Which of the crystals that contain titanium has the wanted maximum zone-centre phonon frequency without LO shift

We search 10 crystals that contain titanium for one with a maximum zone-centre phonon frequency without LO shift of 658.25 cm⁻¹, within 20.00 cm⁻¹. Each candidate is calculated separately with PBE in VASP.

Here is the volume per atom of each candidate, taken from earlier calculations.

| candidate | volume per atom (Å³) |
|---|---|
| TiSiC2 (P-4m2) | 11.9 |
| Sr2TiSnO6 (P4/mbm) | 13.0 |
| TiSi (Cmmm) | 14.6 |
| TiSi2 (fluorite) | 17.5 |
| Ti2NiPtSi2 (Pmc2_1) | 14.1 |
| TiGeO3 (Amm2) | 12.6 |
| HfTiSn2O6 (Pmm2) | 14.0 |
| TiAl2Pt (Heusler) | 15.2 |
| PbTiO3 (Amm2) | 13.0 |
| TiTaCoRu (P4mm) | 14.7 |

For crystals that contain titanium, those with a larger volume per atom mostly have a lower maximum zone-centre phonon frequency without LO shift. We use this to choose the next candidate.

The first candidate is TiTaCoRu. Its maximum zone-centre phonon frequency without LO shift comes out as 289.29 cm⁻¹. This is too low, so we pick a crystal with a smaller volume per atom: TiSiC2, at 11.9 Å³. It gives 747.10 cm⁻¹. The linear estimate is a volume per atom of about 12.4 Å³. The closest remaining candidate is TiGeO3, at 12.6 Å³, which gives 671.35 cm⁻¹. That matches 658.25 cm⁻¹. The search ends after three runs.